We want to know at which biaxial strain in its plane the film height of Sc2TeSe2 (single layer) comes to 6.40 Å, allowing 0.01 Å either way. PET-MAD-S 1.6 calculations in UPET 0.3.1 will tell us. The settings you can choose from are -1.5, -0.75, 0, +0.75 and +1.5 %, and nothing in between can be run.

Starting at -1.5 %, we obtain 6.52 Å. Our first run sat at the end of the range of settings, and its value came out too high. Only settings on one side remain, so we try -0.75 % next, which gives 6.48 Å.

From a straight line through the last two points, the target should lie near +0.75 %. The closest setting we can use is +0.75 %, and there the result is 6.40 Å. That meets the target of 6.40 Å within the tolerance, and the search ends.

For reference, the following table collects every run from this section in the order they were done.

```
strain (%)	height (Å)
-1.5	6.52
-0.75	6.48
0.75	6.40
```